The band gap of Zr3Hf2S10 (single layer) depends on the biaxial strain in its plane. We look for the biaxial strain in its plane that gives 1.483 eV, within 0.030 eV. For this we run PBE calculations in CP2K. The runs are limited to -2.4, -1.2, 0, +1.2 and +2.4 %.

We begin with 0 %. This gives 1.223 eV. The result is below the target. We do not yet know the direction. A second run at +2.4 % gives 1.473 eV. The value lies within the tolerance. We stop after two runs.